Which of 12 crystals with the half-Heusler structure has a mean nearest-neighbour distance of 2.3601 Å, within 0.0300 Å? We calculate the mean nearest-neighbour distance with r2SCAN in the unnamed plane-wave code, one candidate at a time. Below we list the mean atomic mass of the candidates, known beforehand.

```
candidate,mean atomic mass (u)
CePdSn,121.8
LaNiBi,135.5
NiIrSi,93.0
YPtGe,118.9
CuAgPt,122.2
TiPdGe,75.6
MgBeC,15.1
MnPdSb,94.4
CuAgSn,96.7
PdWSi,106.1
NiRuSi,62.6
NiSiC,32.9
```

Among crystals with the half-Heusler structure, a higher mean atomic mass mostly goes with a larger mean nearest-neighbour distance, according to earlier results. This guides our next pick.

We start with NiSiC, whose mean nearest-neighbour distance comes out at 2.1722 Å. Since the value lies below the target, we move to a higher mean atomic mass and take NiRuSi, at 62.6 u. It yields 2.3689 Å. So this is the crystal we want. The search takes two runs in total.